Which of the crystals of space group R3 has the wanted effective hole mass?

We search 14 crystals of space group R3 for an effective hole mass of 1.08 mₑ, within 0.20 mₑ, calculating one candidate after another with PBE as implemented in VASP. For reference, the following table lists the band gap of each candidate, taken from earlier calculations.

```
candidate	band gap (eV)
CaCdSn2O6	1.756
AlGa2As3	0.502
AlGa5N6	2.087
TiSi5C6	1.674
Sc2AlGaSe6	0.893
ScInBi2O6	2.918
LuAl6GaO12	4.595
CaZnSn2O6	1.876
KLiNbBiO6	0.803
ZrSi5C6	1.117
LaSc2AlO6	4.194
Na3LiNb4O12	4.014
AlBiO3	2.406
La5AlO9	3.919
```

Among crystals of space group R3, earlier results indicate that the band gap and the effective hole mass tend to rise together. This is used to guide the choice.

Starting with CaCdSn2O6, the calculation gives 2.42 mₑ.

That is too high, so we turn to a crystal with a smaller band gap: AlGa2As3, whose band gap is 0.502 eV. It gives 0.11 mₑ.

A linear estimate from the last two results points to a band gap near 1.029 eV. The nearest remaining candidate is ZrSi5C6, at 1.117 eV, which yields 1.11 mₑ.

So this crystal is the one sought, found in three runs.